A crystal with a chosen band gap among crystals of four elements

I ask which of 10 crystals of four elements has a band gap of 2.666 eV, within 0.100 eV, and calculate the band gap for one candidate at a time with AM05 in Quantum ESPRESSO 7.5. The structures used here had been relaxed beforehand with PBE, not with the method of the calculations themselves. I list the candidates with their mean atomic mass, which is known in advance.

| candidate | mean atomic mass (u) |
|---|---|
| Ba2ScTaO6 (Amm2) | 59.7 |
| Sc2AlInN4 (C2/m) | 36.0 |
| TiNbPb2O6 (P4/mmm) | 65.1 |
| Al2GaInO6 (Cm) | 33.5 |
| Mg2TiGeO6 (R3) | 26.5 |
| CoPt2IrSi4 (Pm) | 94.2 |
| LiAgSO4 (P6_3) | 30.1 |
| MnCoC2O6 (R-3) | 23.4 |
| Ba2ScNbO6 (P4/mmm) | 50.9 |
| V3Al3Bi2Sb (C2) | 85.9 |

The choice is guided by a trend seen earlier for crystals of four elements. Where the mean atomic mass is higher, the band gap is mostly smaller. A first calculation, for TiNbPb2O6, gives a band gap of 0.000 eV. To bring the value up I take Mg2TiGeO6, whose mean atomic mass of 26.5 u is lower. It yields 3.167 eV. A straight line through the last two results puts the target at a mean atomic mass of about 32.6 u. Of the candidates left, Al2GaInO6 comes nearest with 33.5 u, and it gives 2.476 eV. Drawing a straight line through the two latest results, I expect the target at a mean atomic mass of roughly 31.6 u. Among those left, LiAgSO4, at 30.1 u, is nearest, and I obtain 2.673 eV. This crystal fits 2.666 eV, and it ends the search after four runs.